This page tracks a search: what biaxial strain in the (0001) plane brings the volume per atom of Ru2B3 (P6_3/mmc) to 9.264 Å³, to within 0.010 Å³? The calculations use LDA in VASP. The workflow accepts only -1, -0.5, 0, +0.5 and +1 % as settings, so the answer has to come from this list.

The first run, at 0 %, gives 9.122 Å³. With the value too low, we turn to +1 %, because stretching a crystal usually gives it more volume. This run gives 9.266 Å³. With this result inside the tolerance, the search is complete.